### Dependence of the volume per atom of Al2Ga2Cu7 (P-6m2) on the strain along [1-100] under uniaxial stress

The question here is which strain along [1-100] under uniaxial stress gives Al2Ga2Cu7 (P-6m2) a volume per atom of 13.247 Å³, within 0.009 Å³. It is answered by a series of PET-MAD-S 1.6 calculations in UPET 0.3.1. Calculations are available only at the settings 0, +1, +2 and +3 %.

At 0 %, the first calculation yields 13.065 Å³.
The value so far is too low. Since stretching a crystal usually gives it more volume, the next run used +2 %, which gave 13.186 Å³.
The last two results, joined by a straight line, point to about +3.0 %. Since the nearest available setting is +3 %, the next run is made there. It gives 13.245 Å³.
Since this value is within the tolerance of the target value, no further runs are needed.

All of the runs described so far are collected in the following table in the order in which they were made.

| strain (%) | volume per atom (Å³) |
|---|---|
| 0 | 13.065 |
| 2 | 13.186 |
| 3 | 13.245 |